The task is to find the biaxial strain in the (100) plane at which the minimum direct gap of TiO2 (Pnma) reaches 2.68 eV, within 0.01 eV. This is answered by calculations with WC in SIESTA. The geometries used here come from a relaxation carried out beforehand with HSE06. A run may be performed at each of the settings -1, 0, +1 and +2 %, but at no other setting.

The first run, at 0 %, gives 2.64 eV. The value is too low, but the direction in which to move is not yet known. A second run is therefore made at +1 %, giving 2.61 eV.

Drawing a straight line through the last two points puts the target near -1.3 %. The next run is therefore made at -1 %, the nearest available setting, and gives 2.68 eV. The result agrees with the target of 2.68 eV within the tolerance, so the search is complete after three runs.